### Finding the biaxial strain in the (001) plane at which Zn3Hg2Te5 (I-4m2) reaches a target in-plane stress

I ask at which biaxial strain in the (001) plane the in-plane stress of Zn3Hg2Te5 (I-4m2) reaches 0.70 GPa, within 0.20 GPa, and answer this with r2SCAN calculations in VASP. The settings available to me were -3, -1.5, +1.5 and +3 %, and I have no results in between.

A first calculation at -1.5 % results in -0.86 GPa.

At this point my result was too low. It is known that more stretching needs more tensile stress, so the next setting I chose was +1.5 %, and it yielded 0.76 GPa.

The result agrees with 0.70 GPa within the tolerance, which concluded the search. In total I made two runs.

By interpolation between the runs, a value of exactly 0.70 GPa corresponds to roughly +1.39 %.